This section looks for one among 12 crystals of space group P4/mmm with an elastic constant C11 of 239 GPa, within 9 GPa. Candidates are calculated one at a time with MACE-MPA-0 in MACE. Below, the mean nearest-neighbour distance of each candidate is given. All values stem from earlier calculations.

```
candidate   mean nearest-neighbour distance (Å)
CaTi2SnO6                                2.1087
MoTe3O12                                 1.9084
Mn6Hg2CN                                 2.1682
Ca2LiInO4                                2.1526
CaSnSO2                                  2.3098
NbSnPb2O6                                2.2142
Ba2ZrRuO6                                2.2231
MnFe2Ni                                  2.4849
Al2RhMo                                  2.6313
SrCa2BiP                                 2.9309
Co4NiRu5                                 2.5375
ZrZn4Bi2P2                               2.5718
```

Among crystals of space group P4/mmm, the mean nearest-neighbour distance and the elastic constant C11 mostly move in opposite directions. So a larger mean nearest-neighbour distance points to a lower elastic constant C11. This guides the next choice.

The search begins with Mn6Hg2CN, which gives 198 GPa. Since this is too low, CaTi2SnO6 is chosen next. Its mean nearest-neighbour distance, 2.1087 Å, is smaller. It gives 319 GPa. This is too high. So the next candidate should have a larger mean nearest-neighbour distance. It is Ca2LiInO4, with a mean nearest-neighbour distance of 2.1526 Å. It gives 237 GPa. The value is close enough to 239 GPa. This crystal is therefore the answer.